This search covers 11 crystals that contain vanadium. It looks for an elastic constant C44 of 76.1 GPa, within 6.0 GPa. Each run is a PBEsol calculation in the unnamed code for a single candidate. Known values of the volume per atom from earlier calculations are listed for all candidates.

```
candidate	structure	volume per atom (Å³)
VSi2	I4/mmm	12.5
Ti3VAl2N2	P3m1	12.5
Ta2NbVC4	P4/mmm	10.5
ZrTaVN3	P-6	10.8
TaVCN	P3m1	9.9
V3Pd2	I4/mmm	13.6
Ta2Nb2VN5	P-6m2	10.2
V2Ga	I4/mmm	13.5
V2AlC	R-3m	11.9
VAlN2	P-4m2	10.8
VMo	CsCl type	14.0
```

Earlier results cover crystals that contain vanadium. Within this group, the elastic constant C44 is mostly lower when the volume per atom is larger. This trend guides the next choice.

The first calculation is for Ta2Nb2VN5. The result is 240.1 GPa. The value lies above the target. So the next candidate should have a larger volume per atom. VMo is chosen, at 14.0 Å³. Its result is 54.0 GPa. A straight line through the last two results puts the target at a volume per atom of about 13.5 Å³. Among those left, V2Ga comes nearest, at 13.5 Å³. It gives 118.9 GPa. The last two results define a straight line. It reaches the target near a volume per atom of 13.8 Å³. V3Pd2 is the nearest candidate left, at 13.6 Å³. It gives 77.1 GPa. The condition is fulfilled by this crystal. No further candidates are examined.